To find which of 13 crystals of four elements reaches a volume per atom of 11.756 Å³ within 0.600 Å³, the candidates are calculated in turn with PBE in Quantum ESPRESSO.

The mean atomic mass of each candidate is already known and is listed below.

| candidate | mean atomic mass (u) |
|---|---|
| Ba2TaBiO6 (P4/mmm) | 76.06 |
| Sc8AlInN10 (R-3m) | 32.08 |
| Cd4SnTeSe4 (R3m) | 101.18 |
| TiPt3Si3Ge (Pm) | 98.75 |
| TiNiRuW (P4mm) | 97.87 |
| Sr2TiNbO6 (P4/mmm) | 41.20 |
| NiPd2PtGe4 (Pm) | 94.64 |
| Sc3Zn2GaO8 (R-3m) | 33.10 |
| Hg4SnTeSe4 (R3m) | 136.46 |
| Ba2TaBiO6 (C2/m) | 76.06 |
| KZr2BiO6 (P4/mmm) | 52.65 |
| BaPbPI (Pmm2) | 125.60 |
| Na4WMoO8 (F-43m) | 35.70 |

In earlier results for crystals of four elements, the volume per atom mostly rises with the mean atomic mass, so that a higher mean atomic mass goes with a larger volume per atom. The candidates are chosen accordingly. Starting with TiNiRuW, the calculated volume per atom is 14.317 Å³. The result is above the target. The search therefore moves to a crystal with a lower mean atomic mass, NiPd2PtGe4 (94.64 u), which gives 15.961 Å³. With NiPd2PtGe4, the result moved away from the target instead of toward it. The mean atomic mass is a useful guide but not a complete one, and the search continues. Because the value is too high, the search turns to Ba2TaBiO6 (P4/mmm), which has a lower mean atomic mass (76.06 u). The calculation gives 16.305 Å³. Contrary to the rule of thumb, Ba2TaBiO6 (P4/mmm) lies further from the target than the previous candidate. This shows that the mean atomic mass is not the only factor, and the search goes on. Since the value is too high, a candidate with a lower mean atomic mass is chosen next. This is KZr2BiO6, whose mean atomic mass is 52.65 u, and its result is 14.383 Å³. To bring the value down, the next candidate should have a lower mean atomic mass. The choice is Sr2TiNbO6, at 41.20 u, which gives 12.849 Å³. By a straight line through the two latest results, the target lies near a mean atomic mass of 33.04 u. So next is Sc3Zn2GaO8, at 33.10 u: 11.832 Å³. This value matches 11.756 Å³ within the tolerance, so this crystal is the one that was looked for.